### Tuning the mean nearest-neighbour distance of LuFe6Si3Ge3 (P-6m2) by strain along [0001] under uniaxial stress

We look for the strain along [0001] under uniaxial stress at which the mean nearest-neighbour distance of LuFe6Si3Ge3 (P-6m2) reaches 2.451 Å, within 0.002 Å, using PBEsol in GPAW. Any run has to use one of 0, +0.8, +1.6 and +2.4 %.

Starting at 0 %, the calculation yields 2.426 Å. The value so far is too low. Since stretching a crystal usually moves its atoms apart, the next run uses +1.6 %, which gives 2.452 Å.

That is close enough to the target of 2.451 Å, and the search stops here. By interpolation, the setting for exactly 2.451 Å is about +1.538 %.